# Selection from crystals that contain lead by minimum direct gap

Using PBE in FLEUR MaX-R8.1, we calculate the minimum direct gap of 10 crystals that contain lead in sequence until one reaches 1.2 eV within 0.1 eV. Prior relaxation of the structures used PBEsol. The table lists each candidate with its known mean atomic mass.

```
candidate                  mean atomic mass (u)
HfPbO3 (cubic perovskite)                    87
TaPb2BiO6 (Fm-3m)                            90
HfTiSnPbO6 (F-43m)                           65
BePbSeS (R3m)                                82
ZrTiPb2O6 (R3m)                              65
Pb5Te4S (I4/mmm)                            158
SnPbTe2 (R-3m)                              145
PbS (rock salt)                             120
CaPbO2 (P-6m2)                               70
ScNbPb2O6 (P4/mmm)                           65
```

Guided by earlier results for crystals that contain lead, in which the minimum direct gap is mostly smaller where the mean atomic mass is higher, the search proceeds accordingly.

For HfPbO3, the first candidate, the minimum direct gap comes out as 2.5 eV.

The value is too high. Next comes PbS, with a higher mean atomic mass of 120 u, giving 0.3 eV.

The result falls short of the target. We turn to TaPb2BiO6, whose mean atomic mass is lower at 90 u, and obtain 0.9 eV.

The search ends without a match. The results so far and the guiding rule place the wanted crystal at a mean atomic mass between 87 u and 90 u, yet no untried candidate lies in that interval. The closest result, 0.9 eV, belongs to TaPb2BiO6.